Adjustment of biaxial strain in the (10-10) plane to set the volume per atom of LaSb2As3 (P-6m2)

Target: volume per atom of LaSb2As3 (P-6m2) equal to 25.153 Å³ ± 0.020 Å³, varying the biaxial strain in the (10-10) plane. Method: LDA, run in CP2K. The set of permitted settings is restricted to -0.75, 0, +0.75 and +1.5 %.

At +0.75 % the calculation yields 25.464 Å³. Present result: too high. Relevant relation: stretching a crystal usually gives it more volume. Next setting: 0 %. Result at 0 %: 25.300 Å³. A straight line through the two most recent runs puts the target at roughly -0.67 %. The next run uses -0.75 %, the closest possible setting, and yields 25.146 Å³. With this result the target of 25.153 Å³ is reached within the tolerance, and the search stops.